The aim is to find the strain along [111] under uniaxial stress that brings the volume per atom of CsCl (rock salt) to 41.119 Å³, to within 0.010 Å³. Calculations use PBEsol in VASP. We can run at -1, -0.5, 0, +0.5 and +1 % only.

We start at -0.5 % and obtain 41.021 Å³. The value so far is too low. Since stretching a crystal usually gives it more volume, the next run uses 0 %, which gives 41.069 Å³.

Drawing a straight line through the last two points puts the target near +0.52 %. We run the closest available setting, +0.5 %, and get 41.117 Å³. The target of 41.119 Å³ is thus met within the tolerance after three runs.